### On the pressure needed for a given lattice parameter a in Ga3AlAs4 (Amm2)

At which pressure does the lattice parameter a of Ga3AlAs4 (Amm2) reach 4.006 Å, within 0.007 Å? Calculations with GFN1-xTB in tblite answer this. Runs could be performed at 0, 2, 4, 6 and 8 GPa and at no other settings.

Starting at 0 GPa, the value obtained is 4.053 Å. The value so far was too high. Since pressure usually shortens the lattice parameters, the next run moved to 4 GPa, which gave 3.974 Å. By a linear estimate from the last two runs, the target lies at about 2.4 GPa. At 2 GPa, the nearest setting available, the value is 4.010 Å. The result falls within the tolerance, which concluded the search.